At which pressure does the mean nearest-neighbour distance of TaNbO5 (Pm) reach 1.902 Å, within 0.001 Å? PBEsol calculations in VASP answer this. No setting other than 0, 2.5, 5 and 10 GPa can be run.

A first calculation at 0 GPa returns 1.922 Å. The value so far is too high. Since pressure usually brings the atoms closer together, the next run uses 5 GPa, which gives 1.905 Å.

The step helped but did not reach the target. A run further on, at 10 GPa, yields 1.900 Å. The search ends without a match. The neighbouring settings 5 GPa and 10 GPa give results on either side of 1.902 Å, both outside the tolerance. 10 GPa comes closest, with 1.900 Å. Linear interpolation puts the target at about 8.0 GPa.